Here we search among 10 films with (11-20) faces for an ionisation energy of 5.91 eV. A result within 0.07 eV counts as a match. We calculate the candidates one after another with HSE06@PBE in GPAW. The atomic positions and cell shapes come from an earlier relaxation with PBEsol. For each candidate, the band gap is already known from earlier calculations. The table that follows lists them.

| candidate | crystal structure | film | band gap (eV) |
|---|---|---|---|
| Mg2AsI(11-20) | R3m | 8.8 Å | 2.1 |
| AlIn2Sb3(11-20) | P3m1 | 9.1 Å | 1.3 |
| Cd2TeSe(11-20) | R3m | 4.5 Å | 2.7 |
| AlBPN(11-20) | R3m | 6.3 Å | 2.3 |
| MgZnHgS3(11-20) | P3m1 | 6.0 Å | 3.0 |
| CsBiF6(11-20) | R-3 | 4.0 Å | 5.7 |
| MgZnS2(11-20) | R3m | 3.9 Å | 4.3 |
| GeSiC2(11-20) | R3m | 9.5 Å, H-capped | 3.1 |
| Zn2Cd2S3O(11-20) | – | 8 Å, O at the surface | 3.0 |
| Al2AsP(11-20) | R3m | 13.8 Å | 1.6 |

Earlier calculations on films with (11-20) faces show a trend that guides our choice: crystals of this kind with a larger band gap mostly have a higher ionisation energy.

First we take CsBiF6(11-20), for which the ionisation energy is 11.28 eV. To bring the value down, a crystal with a smaller band gap is needed. Al2AsP(11-20), with a band gap of 1.6 eV, gives 5.90 eV. This matches the target of 5.91 eV, so this crystal is the one we were looking for. The search took two runs.